Which of 11 crystals that contain molybdenum has a density of 5.44 g/cm³, to within 0.40 g/cm³? The density is obtained candidate by candidate from r2SCAN calculations in the unnamed code. For each candidate, the mean atomic mass is available in advance:

\begin{tabular}{lrr}
\hline
candidate & structure & mean atomic mass (u) \\
\hline
TaWMo2 & F-43m & 139.17 \\
NiMoO4 & Cmcm & 36.44 \\
NbVMo2 & F-43m & 83.94 \\
Cu4Mo & I4/m & 70.03 \\
AlMo3C2 & P6\_3/mmc & 56.48 \\
WMoB8 & Pmmm & 36.63 \\
W3Mo & Cmcm & 161.87 \\
TaWMoAs3 & R3 & 114.25 \\
NiMo & CsCl type & 77.32 \\
Nb2Fe3Mo & R-3m & 74.88 \\
ZrNbMo2N4 & P2/m & 54.01 \\
\hline
\end{tabular}

Among crystals that contain molybdenum, a higher mean atomic mass has in earlier results mostly gone together with a higher density, and the selection follows this relation. The first candidate is W3Mo, with a density of 16.97 g/cm³. A result above the target calls for a crystal with a lower mean atomic mass. The next candidate, NiMoO4 (36.44 u), gives 4.84 g/cm³. A straight line through the last two results places the target at a mean atomic mass of about 42.64 u. Of the remaining candidates, WMoB8 comes closest (36.63 u) and gives 7.14 g/cm³. The search ended without a match. The results so far and the rule that guided the search place the wanted crystal at a mean atomic mass between 36.44 u and 36.63 u, but none of the untried candidates lies in that range. The closest result was that of NiMoO4, at 4.84 g/cm³.